At which biaxial strain in the (001) plane does InP (zinc blende) reach a minimum optical phonon frequency of 287.29 cm⁻¹, to within 0.60 cm⁻¹? This is settled by PBEsol calculations run in VASP. We can run at -1.5, -0.75, +0.75 and +1.5 %, with nothing in between.

Starting point -0.75 % yields 297.27 cm⁻¹. Above target so far. To find out which way to go, the next run is at +0.75 % and gives 291.52 cm⁻¹. A straight line through the last two runs reaches the target near +1.85 %. The nearest available setting is +1.5 %, which gives 287.68 cm⁻¹. That is within tolerance, so the search stops here.